**A search among crystals that contain selenium for a given minimum direct gap**

The search looks among 10 crystals that contain selenium for one with a minimum direct gap of 0.5 eV ± 0.1 eV. Candidates are calculated one by one with PBE in PySCF 2.15.1. The geometries come from a prior relaxation with PBEsol. The following table gives the known mean atomic mass of every candidate.

```
candidate   structure  mean atomic mass (u)
Zn2SeS            R3m                 60.45
Pb2SeS         Pmn2_1                131.36
Cs2HgSe2         Pbam                124.87
GeSnTeSe          R3m                 99.48
Al2SeS         Pmn2_1                 41.25
GeSnSeS3           P1                 61.08
AlInAg2Se4        I-4                 84.18
Zn5CdTe5Se       P3m1                 96.36
CaSe        rock salt                 59.52
Pb4Se3S          R-3m                137.22
```

For crystals that contain selenium, earlier results indicate that the minimum direct gap is mostly smaller where the mean atomic mass is higher. The choice of candidates follows this trend. The search begins with Zn2SeS, which gives 1.5 eV. That is too high, so a crystal with a higher mean atomic mass comes next: Zn5CdTe5Se, with a mean atomic mass of 96.36 u. It gives 0.5 eV. With this result the crystal in question is found, after two runs.